# A target maximum zone-centre phonon frequency without LO shift among crystals of space group P-6m2

Using MACE 0.3.16 at the MACE-MPA-0 level, we looked for a crystal among 10 crystals of space group P-6m2 whose maximum zone-centre phonon frequency without LO shift is 318.14 cm⁻¹, within 20.00 cm⁻¹, one calculation at a time.

For each candidate, the mean nearest-neighbour distance from earlier calculations is as follows:

```
candidate    mean nearest-neighbour distance (Å)
In2CdGeO6                                   2.01
Cs3ICl2                                     3.60
Ru4GeSn                                     2.56
Al9Ni                                       2.72
HfGeO4                                      1.79
V6CoCu                                      2.58
InAg6Sn                                     2.98
Y2MnCoO6                                    2.00
TaMoC2                                      2.22
Ti2Pb2P3Cl3                                 2.63
```

For crystals of space group P-6m2, earlier results show that a larger mean nearest-neighbour distance mostly goes with a lower maximum zone-centre phonon frequency without LO shift. The choice of candidate follows this.

1. For TaMoC2, the first candidate, the maximum zone-centre phonon frequency without LO shift is 587.37 cm⁻¹.
2. Too high. A larger mean nearest-neighbour distance should help, so Al9Ni (2.72 Å) comes next, giving 306.66 cm⁻¹.

This meets the target of 318.14 cm⁻¹, so it is the crystal in question.